**The share of W replaced by Co that gives TaWMo (P3m1) a chosen density**

Task: find the share of W replaced by Co at which the density of TaWMo (P3m1) reaches 12.194 g/cm³, within 0.200 g/cm³. Calculations with PBE in VASP answer this. Runs are possible only at 0, 33.3, 66.7 and 100 %.

Starting at 0 % yields 15.350 g/cm³. Already at an end of the range, the first run gave a value that is too high. That leaves settings on one side only. Next is 33.3 %, which gives 14.348 g/cm³. The last step went the right way but not far enough. Next comes 66.7 %, further on. It gives 13.336 g/cm³. The change helped but did not suffice. At 100 %, further along, the value is 12.247 g/cm³. This lies within the tolerance. Done in four runs.